Among 11 crystals that contain nickel, we look for one with a maximum atomic spin moment of 3.527 μB, within 0.100 μB. Each candidate is calculated in turn with vdW-DF-cx in SIESTA. All structures were taken after a relaxation with PBEsol.

Known from earlier work, the density of states near the Fermi level of each candidate is shown below.

| candidate | DOS within 0.2 eV of the Fermi level (states/eV per atom) |
|---|---|
| Mn2FeNi3 (Pmmm) | 1.25 |
| Mn2GaNi4Pb (R-3m) | 0.58 |
| Co2NiCu (Imm2) | 1.10 |
| CrFeCoNi (Pmm2) | 0.95 |
| Ni3Pt (Cu3Au type) | 1.64 |
| Mn2GaInNi4 (R-3m) | 0.66 |
| Fe2NiCu (R-3m) | 0.86 |
| NiAg (P3m1) | 1.16 |
| FeCoNiPd (Pmm2) | 1.04 |
| Co2NiRh (P3m1) | 1.18 |
| Co4Ni (Immm) | 1.10 |

The choice of candidate follows a pattern seen earlier for crystals that contain nickel. Where the density of states near the Fermi level is higher, the maximum atomic spin moment is mostly smaller.

Starting with NiAg, we obtain a maximum atomic spin moment of 0.531 μB. The result is below the target. We turn to Mn2GaNi4Pb, whose density of states near the Fermi level is lower at 0.58 states/eV per atom, and obtain 3.488 μB. This crystal is therefore the one sought, and the search ends after two runs.